**Finding the pressure at which LaAlO3 (R-3c) reaches the wanted volume per atom**

Using PET-MAD-S 1.6 in UPET 0.3.1, we search for the pressure at which the volume per atom of LaAlO3 (R-3c) equals 10.59 Å³ within 0.02 Å³. At present, runs can be done only at 0, 2, 4 and 8 GPa.

Starting at 0 GPa gives 10.80 Å³. So far the result is too high, and pressure lowers the volume per atom. The search therefore moves to 2 GPa, giving 10.69 Å³.

A linear estimate from the last two runs puts the target near 3.8 GPa. We run at 4 GPa, the closest available setting, and get 10.58 Å³. The result meets the target of 10.59 Å³ within tolerance, and the search is complete.